## Screening of crystals of four elements for a target effective electron mass

The task is to identify which of 12 crystals of four elements has an effective electron mass of 0.54 mₑ within 0.02 mₑ. Candidates are calculated one after another with r2SCAN, using the unnamed plane-wave code.

The candidates are listed below together with their band gap, taken from earlier calculations.

```json
[
  {"candidate": "GaIn3SbP3 (R3m)", "band gap (eV)": 0.406},
  {"candidate": "SrAl2Ge2O8 (P-3)", "band gap (eV)": 4.562},
  {"candidate": "Mg2ScTaO6 (P4/mmm)", "band gap (eV)": 1.840},
  {"candidate": "Cs2PtClF5 (I4mm)", "band gap (eV)": 2.873},
  {"candidate": "Zn3GaInO6 (R3m)", "band gap (eV)": 1.557},
  {"candidate": "Ga3InSbAs3 (Cm)", "band gap (eV)": 0.312},
  {"candidate": "SrMg2AsP (P4mm)", "band gap (eV)": 2.030},
  {"candidate": "Ba2ZrHfO6 (P4/mmm)", "band gap (eV)": 3.852},
  {"candidate": "La2HSe2F (P-6m2)", "band gap (eV)": 2.233},
  {"candidate": "Ca2MgHg3O6 (C2/m)", "band gap (eV)": 2.681},
  {"candidate": "SrZrAg2S4 (Cmm2)", "band gap (eV)": 1.065},
  {"candidate": "Ga5AsP3N (Imm2)", "band gap (eV)": 0.873}
]
```

For crystals of four elements, a larger band gap has been found in earlier results to go mostly with a larger effective electron mass, and the selection was guided accordingly. A first calculation is performed for Ga5AsP3N and yields an effective electron mass of 0.12 mₑ. With the result below the target, SrMg2AsP is selected next for its larger band gap of 2.030 eV. This yields 0.37 mₑ. From a linear estimate, a band gap of about 2.817 eV is expected to give the target. The calculation is therefore performed for Cs2PtClF5 (2.873 eV), the closest remaining candidate, giving 1.79 mₑ. Based on a straight line through the last two values, the target lies at a band gap of approximately 2.131 eV. The closest candidate not yet calculated is La2HSe2F, at 2.233 eV, and its result is 0.44 mₑ. The straight line through the latest two results reaches the target near a band gap of 2.280 eV. Ca2MgHg3O6, whose band gap of 2.681 eV is the closest of the remaining candidates, is calculated next and gives 0.55 mₑ. This is within the tolerance of the target, 0.54 mₑ, and this crystal is therefore identified as the one sought. The search ended after five runs.